### Point defects in crystals that contain rhenium: search for a given change in volume per atom

Goal: find among 10 point defects in crystals that contain rhenium a crystal whose change in volume per atom is 0.613 %, within 0.100 %. Each candidate was calculated separately with PBE in the unnamed code. From earlier calculations we had the following values of distance to the site's neighbours for the candidates.

| candidate | crystal structure | defect | mean distance to neighbours (Å) |
|---|---|---|---|
| FeReAs | P-62m | Sn-doped, cell of 27 atoms | 2.417 |
| ReB2 | P6_3/mmc | P-doped, cell of 24 atoms | 1.989 |
| Re7B3 | P6_3mc | 8.33% S | 2.320 |
| ReMoTe2S2 | Imm2 | W-doped, cell of 24 atoms | 2.356 |
| TaRe | Cmmm | Ag-doped, cell of 32 atoms | 2.838 |
| Re2C | P6_3/mmc | P-doped, cell of 24 atoms | 2.278 |
| ReMoO6 | P4/nmm | Nb-doped, cell of 32 atoms | 2.057 |
| NbReSi | P-62m | As-doped, cell of 27 atoms | 2.589 |
| ScTaNb2Re2 | Imm2 | 8.33% Zr | 2.734 |
| ScNb3Re2 | Imm2 | Zr-doped, cell of 36 atoms | 3.187 |

For point defects in crystals that contain rhenium, earlier results indicated that the change in volume per atom is mostly smaller where the distance to the site's neighbours is larger. The choice was guided by this.

A first calculation for P-doped Re2C gave 2.915 %. Too high. The next candidate, ScTaNb2Re2 with 8.33% Zr, had a larger distance to the site's neighbours of 2.734 Å and came out at 0.562 %. This was the crystal we were looking for, so the search ended after two runs.